### Screening films with (100) faces that contain arsenic by surface energy

There are 12 films with (100) faces that contain arsenic to choose from. We want one with a surface energy of 0.98 J/m², give or take 0.04 J/m². We calculate one candidate at a time with SevenNet-l3i5 in SevenNet.

Below is the mean nearest-neighbour distance of each candidate. These numbers are from earlier calculations.

```
candidate,crystal structure,film,mean nearest-neighbour distance (Å)
Al2Ga3AsP4(100),Imm2,5.9 Å,2.363
AlGaAg2As2I2(100),C2,9.2 Å,2.535
Ga2In3As5(100),Imm2,4.2 Å,2.524
FeAs2(100),Pnnm,7.9 Å,2.353
CaMnFeAs2(100),I-4m2,3.8 Å,2.437
LiFeAs(100),P4/nmm,3.8 Å,2.439
InAuAsCl(100),Pmn2_1,8.1 Å,2.523
Ga4InAs5(100),Imm2,6.2 Å,2.482
NbAs2(100),C2/m,8.1 Å,2.598
In3AsP2(100),I-4m2,6.4 Å,2.586
Al3SbAs2(100),I-4m2,6.3 Å,2.508
Cr2AlAs(100),P2_1,9.3 Å,2.380
```

The choice was guided by earlier results for films with (100) faces that contain arsenic. In that group, those with a larger mean nearest-neighbour distance mostly have a lower surface energy. For Cr2AlAs(100), the first candidate, we get 1.42 J/m². The value is too high, so the next crystal needs a larger mean nearest-neighbour distance. We try LiFeAs(100) (2.439 Å) and get 1.01 J/m². That matches the target of 0.98 J/m² within the tolerance. The search ends with this crystal.